Goal of this search: a shortest interatomic distance of 2.474 Å for Li2S (antifluorite), with a tolerance of 0.001 Å. The setting varied is uniaxial strain along z. Calculations use PBE in the unnamed plane-wave code. Only a limited set of settings is available. It consists of -2, -1, 0, +0.5, +1 and +1.5 %.

At -1 %, the first run gives 2.462 Å.
We know that stretching a crystal usually moves its atoms apart. The current value is too low. This points to +1 % as the next setting. The result is 2.479 Å.
By a straight line through the last two points, the target lies at about +0.41 %. The run at +0.5 %, the nearest setting, gives 2.475 Å.
Close enough. The target of 2.474 Å is reached, and the search ends after three runs.